Protocol: the biaxial strain in the (001) plane needed for a target density of Ti3VB4 (Pm)

At which biaxial strain in the (001) plane does the density of Ti3VB4 (Pm) come to 4.53 g/cm³, within 0.01 g/cm³? I settle this with vdW-DF2 calculations in SIESTA 5.4.2. My calculations are restricted to the settings 0, +1, +2 and +3 %, so I cannot evaluate any value in between.

I start at 0 %. The result is 4.60 g/cm³. The last run left the value too high. Given that stretching a crystal usually lowers its density, the next setting should be +1 %. With it I get 4.53 g/cm³. That meets the target of 4.53 g/cm³ within the tolerance, and the search ends after two runs.